## Screening films that contain magnesium for surface energy

Which of 10 films that contain magnesium has a surface energy of 0.705 J/m², within 0.070 J/m²? Candidates are calculated one after another with CHGNet 0.3.0 in the chgnet package.

Earlier calculations give the mean nearest-neighbour distance of each candidate, as listed below.

```
candidate         crystal structure    film  mean nearest-neighbour distance (Å)
MgZnSe2(10-10)               P6_3mc  10.8 Å                               2.4616
MgSnO3(11-20)                   R-3  10.7 Å                               2.0348
Sr2MgWO6(100)                  I4/m  11.0 Å                               2.0280
MgZn3O4(010)                   Amm2   4.0 Å                               1.9433
Mg2ZnO3(10-10)                P-3m1   7.8 Å                               1.9802
MgCd5SeS5(10-10)               P31m   6.2 Å                               2.5019
MgAg3(111)               Cu3Au type   4.8 Å                               2.8652
Mg3ZnO4(110)                 P4/mmm   6.3 Å                               2.1118
MgTa2O6(001)               P4_2/mnm   9.2 Å                               1.8985
MgZn2CdO4(010)                 Amm2  11.8 Å                               1.9747
```

Among films that contain magnesium, a larger mean nearest-neighbour distance has mostly gone with a lower surface energy in earlier results, and the search uses this to choose.

For MgCd5SeS5(10-10), the first candidate, the calculation gives 0.198 J/m².

With the result too low, Mg3ZnO4(110) is chosen for its smaller mean nearest-neighbour distance of 2.1118 Å. It returns 0.740 J/m².

This is the crystal the search was looking for, found after two runs.